Finding the biaxial strain in the (0001) plane that gives Ti12Si4BC (P-62m) a wanted density

At which biaxial strain in the (0001) plane does Ti12Si4BC (P-62m) have a density of 4.485 g/cm³, within 0.009 g/cm³? To find out, we run PBE calculations in Quantum ESPRESSO at several settings. Calculations are available only at -1.6, -0.8, 0, +0.8 and +1.6 %, so the answer has to be chosen from among these settings.

A first calculation at 0 % yields 4.528 g/cm³. We know that stretching a crystal usually lowers its density. With the value so far too high, this tells us to continue with +0.8 %, and that run yields 4.483 g/cm³. The result agrees with 4.485 g/cm³ to within the tolerance, and no further runs are needed. Interpolating between the runs, we estimate that a value of exactly 4.485 g/cm³ would lie at about +0.764 %.